This section searches 11 mercury-doped crystals that contain antimony for a substitution energy of 0.744 eV, within 0.020 eV. Each candidate is calculated in turn with PET-OMat-S in UPET. The table shows the distance to the site's neighbours for each candidate. These values were obtained in earlier calculations.

| candidate | crystal structure | defect | mean distance to neighbours (Å) |
|---|---|---|---|
| Al2GaSb3 | P3m1 | Hg-doped, cell of 24 atoms | 2.7948 |
| Al3Sb2As | P3m1 | Hg-doped, cell of 24 atoms | 2.7496 |
| Al6InSb7 | R3m | Hg-doped, cell of 56 atoms | 2.7885 |
| AlBSb2 | R3m | Hg-doped, cell of 28 atoms | 2.7331 |
| Al2In3Sb3As2 | R3m | Hg-doped, cell of 30 atoms | 2.8028 |
| GaSb | R3m | Hg-doped, −1.5% biaxial strain in the (111) plane, cell of 32 atoms | 2.7691 |
| InAlSb2 | R3m | Hg-doped, cell of 28 atoms | 2.8068 |
| Al3Sb2P | Imm2 | Hg-doped, cell of 30 atoms | 2.7229 |
| GaIn2Sb3 | P3m1 | Hg-doped, cell of 24 atoms | 2.8138 |
| GaAlSb2 | Cm | Hg-doped, −1.5% biaxial strain in the (11-20) plane, cell of 32 atoms | 2.7767 |
| Al2GaInSb4 | Pm | Hg-doped, cell of 32 atoms | 2.8206 |

For mercury-doped crystals that contain antimony, earlier results link distance to the site's neighbours and substitution energy. A higher value of one mostly comes with a lower value of the other. The choice of candidates follows this.

Candidate 1 is Hg-doped Al6InSb7, with a substitution energy of 0.587 eV. This result is too low. A crystal with a smaller distance to the site's neighbours is therefore next. This is Hg-doped GaSb, with a distance to the site's neighbours of 2.7691 Å. It gives 0.743 eV. The tolerance is met. The search ends after two runs.